At which share of Hf replaced by Si does HfO2 (rutile) have a mean nearest-neighbour distance of 1.818 Å? A deviation of up to 0.001 Å is accepted. The search uses SevenNet-l3i5 calculations run in SevenNet. No runs can be made at settings other than 0, 25, 50, 75 and 100 %.

Run 1: 25 %. Result: 1.928 Å. This value is too high. One run does not show which way to go. A second run is therefore made at 0 %. It gives 2.098 Å. A linear estimate from the last two runs gives about 41 %. The closest setting available is 50 %. The run there gives 1.817 Å. The target of 1.818 Å is met within the tolerance. The search stops here.